The task is to find, among 11 crystals of two elements, a crystal whose effective hole mass is 2.2 mₑ within 0.1 mₑ. Each candidate is calculated in turn with PBEsol, using GPAW.

Table: band gap for each candidate, taken from earlier calculations.

| candidate | structure | band gap (eV) |
|---|---|---|
| Cs3Bi | Fm-3m | 0.41 |
| RbO | Immm | 1.84 |
| CeO2 | fluorite | 1.95 |
| Ag2O3 | Fdd2 | 0.45 |
| GeS2 | P4_12_12 | 1.65 |
| CsSi | I4_1/acd | 1.09 |
| HgTe | P3_221 | 0.30 |
| Ta2O5 | Cmmm | 2.09 |
| Lu2S3 | Pnma | 0.44 |
| Li2S3 | Cmc2_1 | 1.37 |
| SiSn | zinc blende | 0.48 |

For crystals of two elements, earlier results link band gap and effective hole mass: where the band gap is larger, the effective hole mass is mostly larger. This trend guides the choice.

Starting with CeO2, the effective hole mass comes out as 1.3 mₑ.

The value falls short of the target. A crystal with a larger band gap is next, Ta2O5 with 2.09 eV, and it gives 2.2 mₑ.

Its value matches the target of 2.2 mₑ within the tolerance, so this is the crystal we were looking for.